We look for a crystal with a volume per atom of 17.7 Å³, allowing 0.6 Å³. There are 12 candidates, all crystals of the NiAs type. The calculations use PET-OMat-S in UPET 0.3.1, one candidate at a time. Each candidate's mean atomic mass is known in advance. It is given below.

| candidate | mean atomic mass (u) |
|---|---|
| NiSn | 89 |
| FeAs | 65 |
| HfGe | 126 |
| ZrSi | 60 |
| AlP | 29 |
| GaSb | 96 |
| TaAs | 128 |
| SnBi | 164 |
| AlAs | 51 |
| AgPt | 151 |
| CdTe | 120 |
| AlN | 20 |

For crystals of the NiAs type, those with a higher mean atomic mass mostly have a larger volume per atom. This guides the choice.

The first candidate is AlN. Its volume per atom comes out as 8.6 Å³.

Below the target. The next candidate, NiSn, has a higher mean atomic mass of 89 u. It gives 17.4 Å³.

NiSn meets the target with 17.4 Å³.